The goal is a surface energy of 1.718 J/m², within 0.080 J/m². The candidates are 11 films with (110) faces that contain nitrogen. We compute them one by one using r2SCAN in VASP 6.6.1. Here is the mean nearest-neighbour distance of each candidate. We know these from earlier calculations.

| candidate | crystal structure | film | mean nearest-neighbour distance (Å) |
|---|---|---|---|
| Ge2N2O(110) | Cmc2_1 | 4.9 Å | 1.755 |
| YScInN3(110) | I4mm | 4.7 Å | 2.227 |
| HfTiN2(110) | P4/mmm | 4.4 Å | 2.122 |
| Al2InN3(110) | Cmc2_1 | 9.8 Å | 1.893 |
| Ca2AuN(110) | Cmcm | 3.4 Å | 2.332 |
| Si2N2O(110) | Cmc2_1 | 4.7 Å | 1.627 |
| TiMoN(110) | I4_1md | 5.9 Å | 1.976 |
| TaNb2CN2(110) | I4mm | 6.6 Å | 2.133 |
| LiSi2N3(110) | Cmc2_1 | 13.8 Å | 1.745 |
| Zr2AsN(110) | P4/mmm | 10.1 Å | 2.299 |
| NbN(110) | I4_1md | 4.1 Å | 2.082 |

Earlier results give us a hint for films with (110) faces that contain nitrogen. Those with a larger mean nearest-neighbour distance mostly have a lower surface energy. We let this guide the choice.

Take Ca2AuN(110) first. It gives 0.884 J/m². The value is below the target. Next comes a crystal with a smaller mean nearest-neighbour distance: HfTiN2(110), at 2.122 Å. Its result is 1.581 J/m². Fit a line through the two latest results. It suggests a mean nearest-neighbour distance of roughly 2.081 Å. Among the rest, NbN(110) is closest with 2.082 Å. That gives 2.839 J/m². Let me write down the range: 2.082 Å to 2.122 Å. That is where the mean nearest-neighbour distance of the crystal we want should fall, given the rule and the results so far. Next to it go the untried candidates. None of them fits inside the range. The search closes after three runs, with HfTiN2(110) nearest at 1.581 J/m².